## Tuning the volume per atom of AlGaInP3 (Cm) by biaxial strain in the (100) plane

This search determines the biaxial strain in the (100) plane that gives AlGaInP3 (Cm) a volume per atom of 23.512 Å³ within 0.030 Å³. Each run is a GFN1-xTB calculation in tblite. Only the following settings can be computed: -0.75, 0, +0.75 and +1.5 %.

The first run, at 0 %, gives 23.066 Å³. So far the result is too low. It is known that stretching a crystal usually gives it more volume. This points to +1.5 % as the next setting, and it gives 23.525 Å³. This is within the tolerance, and the search ends here.